We are looking for a crystal among 11 crystals that contain sulfur with a band gap of 2.5 eV, give or take 0.1 eV. Each candidate is calculated in turn with PBE0@PBE in GPAW 26.7.0. The crystal structures had been relaxed with PBE before these calculations. We already have the mean atomic mass for each candidate, so we list it here:

```
candidate	structure	mean atomic mass (u)
Cd6TeSe2S3	P31m	88.02
HgSbS2Cl	Pnma	84.38
La2ZrS2N2	P-6m2	65.88
LiBS2	R3m	20.47
GaHgS2Cl	P2/m	73.98
NaLiTaNbS6	R3	49.61
Pb2SeS	R-3m	131.36
ZnBeS2	I-42d	34.63
Zn2SeS	P6_3mc	60.45
Ag6TeSI2	C2	106.07
ZnS	wurtzite	48.72
```

To choose among the candidates, we lean on earlier results for crystals that contain sulfur. In those, a higher mean atomic mass mostly came with a smaller band gap.

First up is Pb2SeS, with a band gap of 1.4 eV. Too low, so the next candidate should have a lower mean atomic mass. We take Cd6TeSe2S3 (88.02 u) and get 2.0 eV. A linear estimate based on the last two results lands at a mean atomic mass of about 51.90 u. The nearest remaining candidate, NaLiTaNbS6 (49.61 u), gives 2.5 eV. The result falls inside the tolerance, so this crystal is the one we were after.